**Screening of crystals that contain palladium for maximum instantaneous d-shell moment**

This memo describes a search among 9 crystals that contain palladium for one with a maximum instantaneous d-shell moment of 1.85 μB, within 0.08 μB. Candidates are calculated one by one with PBEsol+DMFT in w2dynamics 1.1.5 on the bands of Quantum ESPRESSO 7.5. All crystal structures had been relaxed with PBEsol before the present calculations were made. DMFT describes the paramagnet at 600 K.

Earlier calculations provide the maximum lasting d-shell moment for each candidate. These values are given in the following table.

| candidate | structure | max. lasting moment of a d shell (μB) |
|---|---|---|
| PdSe2 | Pa-3 | 0.1 |
| CoPd3 | P6_3/mmc | 1.9 |
| FeNiPd2 | P2/m | 2.8 |
| PdSnF6 | R-3 | 1.8 |
| Fe2CoNi4Pd | P4/mmm | 2.6 |
| CoPd5 | C2/m | 1.9 |
| Co6NiPd | Pmm2 | 0.9 |
| AuPd3 | Cmmm | 0.1 |
| Co5Pd3 | Amm2 | 1.4 |

Previous results for crystals that contain palladium suggest that a larger maximum lasting d-shell moment is mostly accompanied by a larger maximum instantaneous d-shell moment. The next candidate is chosen on this basis. A first calculation, for CoPd3, gives 2.02 μB. Since the result exceeds the target, the next candidate should have a smaller maximum lasting d-shell moment. This is PdSnF6 (1.8 μB), which gives 1.87 μB. The crystal sought has thus been found after two runs.